You vary the share of Se replaced by S for WSe2 (single layer) until its mean nearest-neighbour distance comes to 2.396 Å within 0.005 Å. The calculations run in VASP 6.6.1 with PBEsol. Only the settings 0, 16.7, 50, 83.3 and 100 % are available for runs.

The first run, at 83.3 %, gives 2.412 Å. That is too high, and one run does not show which way to go, so the second run uses 50 %. It gives 2.439 Å.

That step made things worse, so you turn back and try 100 %, which yields 2.399 Å. This lies within the tolerance, so the search stops.